At which strain along [111] under uniaxial stress does the volume per atom of Rh (fcc) come to 13.942 Å³, within 0.010 Å³? This is answered with PET-MAD-S 1.6 in UPET. Runs are available only at -1.2, 0, +1.2 and +2.4 %.

Starting at 0 %, the value is 13.751 Å³. So far the value is too low. It is known that stretching a crystal usually gives it more volume. The search therefore moves to +1.2 %, which gives 13.848 Å³. A linear estimate from the last two runs puts the target near +2.4 %. The closest available setting is +2.4 %, which gives 13.948 Å³. That is within the tolerance, so no further run is needed.